Which of the crystals of three elements has the wanted longitudinal speed of sound?

Question: which of these 15 crystals of three elements reaches a longitudinal speed of sound of 6.1 km/s, within 0.2 km/s? We answer it with PET-OMAD-S in UPET, one candidate per run. Earlier calculations give the volume per atom of each candidate. The table lists them.

```
candidate,volume per atom (Å³)
Mg2TeSe (P-4m2),29.6
Nb2WMo2 (R-3m),16.2
NbCu3Te4 (P-43m),25.3
Al3P2N (P3m1),16.8
PdPt3As8 (R-3),17.9
ZrCu2Sb2 (P-3m1),20.2
ZnAl2Se4 (spinel),21.0
ZrHf3N4 (Pm-3m),11.5
Na4Br3F (Pm-3m),23.6
HfWO4 (Pc),10.8
InBP2 (R3m),17.8
ZnSiP2 (I-42d),18.7
Zn2BeS3 (P3m1),17.5
LiInSn (half-Heusler),24.8
Zr5Nb2N7 (C2/m),11.4
```

For crystals of three elements, earlier results show that a larger volume per atom mostly goes with a lower longitudinal speed of sound. We use this to pick the next candidate.

Candidate 1 is PdPt3As8. We get a longitudinal speed of sound of 4.8 km/s.

The result is too low, so we go to a smaller volume per atom. The next candidate is ZrHf3N4 (volume per atom 11.5 Å³). We get 6.2 km/s.

The search ends here, after two runs. This is the crystal we looked for.